### Tuning the maximum zone-centre phonon frequency without LO shift of AlBAsN (P-6m2) through the pressure

The task was to set the pressure so that AlBAsN (P-6m2) had a maximum zone-centre phonon frequency without LO shift of 977 cm⁻¹, within 1 cm⁻¹. Calculations with PBE+D3(BJ) in VASP answered it. Runs were possible only at 0, 1.5, 3 and 4.5 GPa.

First we tried 0 GPa. That gave 961 cm⁻¹. The first run sat at the edge of the available settings, and its value came out too low. That left one side to search. 3 GPa came next and gave 976 cm⁻¹. That met the tolerance. The search was over after two runs.